Finding the pressure that gives ZnSn3O4 (P4mm) a wanted density

At which pressure does the density of ZnSn3O4 (P4mm) reach 6.41 g/cm³, within 0.04 g/cm³? We answer this with r2SCAN+rVV10 calculations in VASP. Only the settings 0, 1.5, 3, 4.5 and 6 GPa are available for runs.

The first run, at 0 GPa, gives 5.92 g/cm³. Because pressure raises the density, a value that is too low points to 3 GPa. That run gives 6.42 g/cm³.

That is close enough to 6.41 g/cm³, so we stop. An interpolation between the runs puts exactly 6.41 g/cm³ at about 2.94 GPa.